We want to find the biaxial strain in the (110) plane at which MnGa4 (Im-3m) has a volume per atom of 17.762 Å³, within 0.020 Å³. The runs are done with SevenNet-0, using SevenNet. It is worth stating the constraint explicitly: the only settings available for runs are -1, 0, +1 and +2 %.

A first run at 0 % yields 17.599 Å³.

The value so far is too low. Since stretching a crystal usually gives it more volume, the next setting should lie on the side this indicates, and so we take +1 %, which gives 17.751 Å³.

That lies within the tolerance of the target, so the search ends here.